Target mean nearest-neighbour distance for CaS (rock salt): a search over pressure

This workflow looks for the pressure that brings the mean nearest-neighbour distance of CaS (rock salt) to 2.800 Å, allowing a deviation of 0.002 Å, and answers the question with PBEsol calculations in Quantum ESPRESSO 7.5. Runs are possible only at the following settings: 0, 1, 2 and 3 GPa.

The first run, at 0 GPa, gives 2.816 Å. The value obtained so far is too high. Because pressure usually brings the atoms closer together, the search moves to 1 GPa, which gives 2.801 Å. Since the result falls inside the tolerance, the search is complete after two runs.